## Finding the share of Ni replaced by Pt at which Ni8Si3Ge (Pm) reaches a target formation energy

This search varies the share of Ni replaced by Pt for Ni8Si3Ge (Pm) until its formation energy comes within 0.0040 eV/atom of −0.5593 eV/atom. Each run uses PET-OMat-S in UPET 0.3.1. Runs are possible only at 0, 12.5, 62.5, 75 and 100 %.

We start at 12.5 % and get −0.4858 eV/atom. The value lies above the target, and a single point gives no direction. We therefore try 62.5 % and get −0.5023 eV/atom.

The last step went the right way but not far enough, so the next run goes on to 75 %. It gives −0.5232 eV/atom. The linear estimate from the last two runs is about 97 %. We run at 100 %, the closest available setting, and get −0.5566 eV/atom. The value falls within the tolerance. No further run is needed.